The task is to find the pressure at which GeSb2Te4 (I-4m2) has a change in volume per atom of -2.0 %. A deviation of 0.1 % is allowed. Each run uses LDA in CP2K. The runs are limited to 0.5, 1, 1.5 and 2 GPa.

The first setting tried is 0.5 GPa. It yields -1.1 %. The first run was made at an extreme setting. Its result was too high. That leaves only the settings on one side. The next choice is 1 GPa, which gives -2.0 %. This value is close enough to the target. No further runs are needed.